To establish the share of Si replaced by Be that gives Si (Cmcm) a lattice parameter b of 10.716 Å (tolerance 0.001 Å), a series of PET-OMat-S calculations was performed with UPET 0.3.1. Runs are available at 0, 1.67, 2.78 and 4.17 % and at no other settings.

We began at 2.78 %, which yielded 10.710 Å.

The result lies below the target. To establish the trend, a second point was calculated at 0 %, giving 10.718 Å.

As the target lies between the values at 0 % and 2.78 %, a calculation at 1.67 % followed. This gave 10.712 Å.

Although the target of 10.716 Å is bracketed by the results for 0 % and 1.67 %, two neighbouring settings, neither lies within the tolerance, so the search stops without a match. The closest result is 10.718 Å, obtained with 0 %. Interpolating linearly, the target would be reached at roughly 0.6 %.